# Finding the strain along [0001] under uniaxial stress that gives CaMo6S8 (R-3) a chosen transverse strain

This search uses PET-OMat-S in UPET to find the strain along [0001] under uniaxial stress at which CaMo6S8 (R-3) reaches a transverse strain of -0.521 % within 0.060 %. Runs were not possible at arbitrary settings. We could use -1.6, -0.8, +0.8 and +1.6 % and no others.

Our first calculation is at -0.8 %. The result is 0.406 %. The result so far is too high. Since a crystal that is stretched in one direction usually shrinks across it, the next setting should lie on the side that corrects this, so we ran +1.6 %, which gave -0.634 %. At -0.8 % we were on one side of the target and at +1.6 % on the other. The next run, at +0.8 %, sits between the two and gives -0.348 %. Neither +0.8 % nor +1.6 % gives a result within the tolerance, although the target of -0.521 % lies between them and they are neighbours among the available settings. We therefore take +1.6 % as the closest, with -0.634 %. If the result changed linearly between the two, the target would be reached at about +1.28 %.